Finding the biaxial strain in the (001) plane that gives WMoN2 (Pnnm) a chosen volume per atom

The question is which biaxial strain in the (001) plane brings the volume per atom of WMoN2 (Pnnm) to 10.261 Å³, within 0.020 Å³. Runs with PBE in VASP are used to find it. The available runs cover the settings -1.6, -0.8, 0, +0.8 and +1.6 %. No other setting can be run.

Starting at +1.6 %, the calculation returns 10.362 Å³. The value obtained so far was too high. It is known that stretching a crystal usually gives it more volume. The next run therefore used +0.8 %, on the side this points to. It gave 10.255 Å³. The result meets the target of 10.261 Å³ within the tolerance. No further run is needed, and the search ends after two runs. Interpolation between the calculated points gives about +0.845 % for exactly 10.261 Å³.